### Control of volume per atom in MgSiAs2 (I-42d) by pressure

At which pressure does the volume per atom of MgSiAs2 (I-42d) reach 22.785 Å³, within 0.030 Å³? This is answered by calculations with r2SCAN+D3(BJ)-ATM in the unnamed plane-wave code. Runs can be carried out at 0, 0.5, 1 and 2 GPa, and at no other setting.

At 0 GPa, the starting point, the result is 23.103 Å³. Result so far: too high. Physical basis for the next step: pressure lowers the volume per atom. Next setting: 1 GPa, giving 22.769 Å³. This meets the target of 22.785 Å³ within the tolerance. The search is complete.